# Which of the crystals of space group P-3m1 has the required minimum direct gap

Among 11 crystals of space group P-3m1, which has a minimum direct gap of 0.6 eV, within 0.1 eV? We calculate the minimum direct gap for one candidate after another with PBEsol in GPAW 26.7.0.

The formation energy of each candidate is known from earlier calculations and is listed below.

| candidate | formation energy (eV/atom) |
|---|---|
| LaAl2BiO6 | −2.5220 |
| Sr2TiSnS6 | −1.2735 |
| Mg2PbSe3 | −0.9866 |
| Cs5RbBr6 | −1.9056 |
| BaLi2S2 | −1.6223 |
| LaScO3 | −3.3697 |
| CdPb2Te2S | −0.3835 |
| Cs5RbI6 | −1.7084 |
| ScAl2GaO6 | −2.8828 |
| Cs5RbCl6 | −2.0214 |
| K2AgCl3 | −1.4550 |

The choice is guided by a trend seen in earlier results for crystals of space group P-3m1: a higher formation energy mostly comes with a smaller minimum direct gap. Start with K2AgCl3. The result is 2.7 eV. The result exceeds the target. We therefore choose CdPb2Te2S, whose formation energy is higher (−0.3835 eV/atom), and obtain 0.6 eV. This is the required crystal. The search took two runs.